### Share of Bi replaced by Sb and the lattice parameter a of Bi2Te2Se (single layer)

This section records a search for the share of Bi replaced by Sb at which the lattice parameter a of Bi2Te2Se (single layer) equals 4.3104 Å to within 0.0060 Å. All runs used SevenNet-l3i5 in SevenNet 0.13.0. I can only run the calculation at the following settings: 0, 25, 50, 75 and 100 %.

The first run, at 50 %, gives 4.2866 Å. Too low, but from one run alone I could not tell which way to move. A second run at 25 % gives 4.3122 Å.

The result meets the target of 4.3104 Å within the tolerance, so the search ends after two runs. An interpolation between the runs gives about 26.8 % for exactly 4.3104 Å.